# Finding the biaxial strain in the (11-20) plane that gives Mg3HgSe2S2 (P3m1) the wanted minimum direct gap

I looked for the biaxial strain in the (11-20) plane that brings the minimum direct gap of Mg3HgSe2S2 (P3m1) to 1.07 eV, within 0.01 eV, using PBEsol in VASP 6.6.1. We can only run at -3, -2, -1 and 0 %, which means the closest match among those is the best we can report.

The first run, at -2 %, gives 1.02 eV. That falls short of the target. To find the direction, the second run is at -1 %, giving 1.05 eV.

From the last two runs, a linear estimate gives about -0.3 %. The next run is at 0 %, the closest setting available, and it gives 1.07 eV. That sits within the tolerance of the target, so no further runs are needed. Total: three runs.